Finding the biaxial strain in the (0001) plane at which BaRuO3 (P6_3/mmc) attains a chosen mean nearest-neighbour distance

At what biaxial strain in the (0001) plane does BaRuO3 (P6_3/mmc) reach a mean nearest-neighbour distance of 2.1710 Å, within 0.0020 Å? I addressed this with a series of PBEsol calculations in VASP. Calculations can be carried out only at the following settings: -1.5, 0, +1.5 and +3 %.

I started the search at 0 %, which gave 2.1589 Å. Given that stretching a crystal usually moves its atoms apart, and that the value so far was too low, the appropriate next setting was +1.5 %. At this setting I found 2.1713 Å. This lies within the tolerance around the target of 2.1710 Å, so I ended the search after two runs. From the runs performed, I estimate that exactly 2.1710 Å corresponds to about +1.46 %.